The aim is to find the pressure at which the lattice parameter c of ScNbO4 (P-4m2) equals 5.102 Å to within 0.010 Å. I use PBE calculations carried out with Quantum ESPRESSO. The settings available to me were 0, 5, 10, 15 and 20 GPa, and I have no results in between.

At 0 GPa, the first calculation yields 5.253 Å. At this point my result was too high. It is known that pressure usually shortens the lattice parameters, so the next setting I chose was 5 GPa, and it yielded 5.170 Å.

Following a straight line through the last two runs, the target should lie near 9.1 GPa. The nearest available setting, 10 GPa, gives 5.103 Å. This matches the target of 5.102 Å within the tolerance, so I stopped the search after three runs.